This section seeks the strain along [010] under uniaxial stress at which BaCaTi2O6 (Pmm2) attains a volume per atom of 12.391 Å³, to within 0.010 Å³, using r2SCAN as implemented in VASP 6.6.1. Calculations are available only at 0, +1.5, +3 and +4.5 %, so the answer can be given only in terms of these settings.

Starting at 0 %, the first run returns 12.327 Å³. The value obtained so far is too low, and since stretching a crystal usually gives it more volume, the next run was placed at +3 %, which gave 12.425 Å³. A linear estimate based on the last two runs puts the target near +2.0 %. Since the closest setting available is +1.5 %, the run is made there, with a result of 12.366 Å³. The search ends without a setting that meets the tolerance. The target of 12.391 Å³ lies between the results at the neighbouring settings +1.5 % and +3 %, yet neither comes close enough, the nearer being +1.5 % with 12.366 Å³. A straight line between the two results would reach the target at about +2.1 %.